This entry searches for the biaxial strain in the (0001) plane at which C (P6_3/mmc) has a mean nearest-neighbour distance of 1.5221 Å, within 0.0030 Å. All runs use PBEsol in GPAW. Runs are available only at -2, -1, 0, +1 and +2 %.

The search starts at 0 %. The result is 1.5333 Å. The value is too high, and stretching a crystal usually moves its atoms apart. So −1 % comes next. It gives 1.5203 Å. Result: −1 %, with 1.5203 Å. This meets the target.